The lattice parameter b of SnS (Pnma) depends on the share of S replaced by Te, and the task is to find the setting at which it equals 4.3738 Å within 0.0200 Å. All calculations use rev-vdW-DF2 in VASP 6.6.1. For this question, the available settings are 0, 12.5, 62.5, 75 and 100 %. Runs at any setting in between cannot be made.

The initial run is made at 0 % and gives 4.0323 Å.

The search began at one of the two extreme settings, and the value obtained there was too low. This leaves only the settings on a single side as options, and 62.5 % was run next. It gave 4.3119 Å.

By a linear estimate from the two most recent runs, the target lies at about 76 %. The calculation at the nearest available setting, 75 %, gives 4.3838 Å.

This is within the tolerance, and the search ends here after three runs.